Band gap of ZnO (zinc blende) as a function of biaxial strain in the (001) plane: locating a target value

Using FLEUR with PW91, a series of runs is made to locate the biaxial strain in the (001) plane at which the band gap of ZnO (zinc blende) matches 0.659 eV to within 0.005 eV. Each structure had already been relaxed with PBEsol, and these calculations were performed on the resulting geometries. The set of permitted settings is limited to 0, +0.75, +1.5 and +2.25 %, and any run must use one of these.

A first calculation at 0 % returns 0.730 eV.
Next is +0.75 %, which gives 0.693 eV. It was chosen because the first run, at an extreme of the range, gave a value above the target, so only one side of the range was left to search.
The last two points, joined by a straight line, meet the target at around +1.44 %. Taking the nearest available setting, +1.5 %, the result is 0.660 eV.
This falls within tolerance, so the search is complete after three runs.